It was to be determined at which biaxial strain in the (0001) plane the volume per atom of LaAlO3 (R-3c) comes to 10.93 Å³ within 0.04 Å³. Calculations were performed with MACE 0.3.16 at the MACE-MPA-0 level. Runs are available at -4.5, -3, -1.5 and 0 % only.

The search was started at 0 %. The result was 11.17 Å³. A value that is too high has been obtained up to this point. Since stretching a crystal usually gives it more volume, the setting -3 % is selected next, and the result is 10.68 Å³.

A linear estimate from the two most recent runs gives about -1.5 %. Since -1.5 % is the nearest available setting, it was used. The result was 10.93 Å³. The search was concluded at -1.5 %, where 10.93 Å³ meets the target of 10.93 Å³. Altogether, three runs were needed.